# Electron affinity of GeSe (Pnma) as a function of number of layers

For GeSe (Pnma), which number of layers gives an electron affinity of 4.00 eV? Within 0.02 eV is close enough. Calculations with LDA in GPAW will tell. Structural relaxation was done first, with rev-vdW-DF2, not with the method used for the values here. Bear in mind that the runs are limited to 1, 2, 3 and 4 layers.

We start at 2 layers. The result is 3.85 eV.

The value is below the target. To find out which way to move, we add a run at 3 layers. This gives 3.91 eV.

The value moved towards the target but did not reach it. So we carry on to 4 layers. It gives 3.99 eV.

That is close enough to 4.00 eV. The search stops after three runs.

The following table gathers the runs just described. The order is that in which they were made.

```
layers,electron affinity (eV)
2,3.85
3,3.91
4,3.99
```